# Selecting a crystal from crystals of space group R3 by its band gap

Among 12 crystals of space group R3, a crystal with a band gap of 1.77 eV is sought, with a tolerance of 0.10 eV. Each candidate is calculated in turn, using PBEsol in the unnamed code.

The candidates are listed below together with their mean nearest-neighbour distance. Each value is taken from earlier calculations.

| candidate | mean nearest-neighbour distance (Å) |
|---|---|
| CrIr3Si4 | 2.370 |
| KLiTaNbO6 | 1.993 |
| Mg2Zn3CdO6 | 1.982 |
| PtIr3Sn4 | 2.707 |
| TiNiBi2S6 | 2.428 |
| GaIn3O6 | 2.048 |
| Co3PdSi3Ge | 2.341 |
| Mg2HfSiO6 | 1.879 |
| AlIn3O6 | 1.996 |
| Li2BiAsO6 | 1.922 |
| Al7As6P | 2.427 |
| Ti2FeRuO6 | 1.934 |

For crystals of space group R3, earlier results link mean nearest-neighbour distance and band gap. Those with a larger mean nearest-neighbour distance mostly have a smaller band gap. This relation guides the choice.

The search starts with Mg2Zn3CdO6, which gives 1.20 eV. Being below the target, this calls for a candidate with a smaller mean nearest-neighbour distance. Li2BiAsO6, at 1.922 Å, gives 1.75 eV. With this result, the target of 1.77 eV is met within the tolerance. The crystal sought has thus been found.